This study addressed the biaxial strain in the (100) plane required for a density of 5.644 g/cm³ in TiWO5 (Amm2), within 0.010 g/cm³. The density was calculated with PBE using VASP 6.6.1. Only the settings -0.75, 0, +0.75 and +1.5 % were available for the calculations.

The first run, at +1.5 %, gave 5.410 g/cm³. The next step followed from the fact that stretching a crystal usually lowers its density. Given that the value so far was too low, 0 % was evaluated and produced 5.564 g/cm³. A straight line through the last two runs reached the target at about -0.78 %. The nearest available setting, -0.75 %, gave 5.643 g/cm³. The result was accordingly accepted as matching the target of 5.644 g/cm³, and the search was stopped.